A search of sheets that contain zirconium for a specified band gap

This section identifies a crystal among 12 sheets that contain zirconium whose band gap equals 0.40 eV within 0.06 eV. Each candidate is calculated in turn with r2SCAN in VASP. For each candidate, the mean nearest-neighbour distance is known from earlier calculations, as the following table shows.

| candidate | mean nearest-neighbour distance (Å) |
|---|---|
| ZrHfSn2Te8 | 2.90 |
| Zr3Se2S4 | 2.60 |
| ZrHfTe2S2 | 2.66 |
| Zr2BrN2Cl | 2.37 |
| Zr3TeSeS4 | 2.62 |
| Zr3Te2Se3S | 2.70 |
| Zr2HfTiS8 | 2.49 |
| ZrPtSe3S | 2.52 |
| ZrCl2 | 2.62 |
| ZrHf3S8 | 2.54 |
| ZrI2 | 2.94 |
| ZrBr2 | 2.76 |

The choice of candidates follows a trend seen in earlier results for sheets that contain zirconium. In these, a larger mean nearest-neighbour distance usually comes with a smaller band gap.

ZrHf3S8 comes first, with a calculated band gap of 1.61 eV. This is too high, so we turn to a crystal with a larger mean nearest-neighbour distance: ZrHfSn2Te8, with a mean nearest-neighbour distance of 2.90 Å, gives 0.00 eV. A linear estimate from the last two results places the target near a mean nearest-neighbour distance of 2.81 Å. The nearest remaining candidate, ZrBr2 with 2.76 Å, yields 0.72 eV. The search ends here without a match. Taken together with the rule that guides the search, the results so far place the wanted crystal at a mean nearest-neighbour distance between 2.76 Å and 2.90 Å, yet none of the untried candidates lies in that range. The closest result is that of ZrBr2, with 0.72 eV.